Crystals of space group Pm screened for shear modulus

The task is to find which of 12 crystals of space group Pm has a shear modulus of 29.79 GPa, within 1.00 GPa. The shear modulus is calculated for one candidate at a time with SevenNet-0 in SevenNet 0.13.0. Values of mean nearest-neighbour distance for each candidate, from earlier calculations, are listed below.

| candidate | mean nearest-neighbour distance (Å) |
|---|---|
| Co3Ni5Si3Ge5 | 2.3331 |
| Cu3Ag9Sn4 | 2.8400 |
| ZnBe3SeO3 | 1.7464 |
| Pd3IrSi3Ge | 2.4556 |
| Ni3Pd2PtIr2Si4 | 2.3305 |
| Al5CoCuPt2Ir | 2.5589 |
| PtIrSiGe | 2.4560 |
| CoNi7Si4Ge4 | 2.3272 |
| MgZn4Hg3S8 | 2.4156 |
| Co3NiC2 | 1.8901 |
| Sc2GaSbTe5Se | 2.8094 |
| Ni3IrSi4 | 2.3332 |

Earlier results show that shear moduli of crystals of space group Pm mostly fall as their mean nearest-neighbour distances rise. The choice of candidates follows this. First run: CoNi7Si4Ge4, with a shear modulus of 35.78 GPa. Since the value is above the target, PtIrSiGe is chosen next for its larger mean nearest-neighbour distance of 2.4560 Å. It yields 27.68 GPa. The linear estimate is a mean nearest-neighbour distance of about 2.4224 Å. Among the candidates not yet calculated, MgZn4Hg3S8 is closest with 2.4156 Å. It gives 20.23 GPa. With MgZn4Hg3S8 the deviation increased, against the expected trend. The mean nearest-neighbour distance alone does not account for the result, so further runs follow. Since the value is below the target, Ni3Pd2PtIr2Si4 is chosen next for its smaller mean nearest-neighbour distance of 2.3305 Å. It yields 29.17 GPa. Result: Ni3Pd2PtIr2Si4, with 29.17 GPa. The target of 29.79 GPa is met after four runs.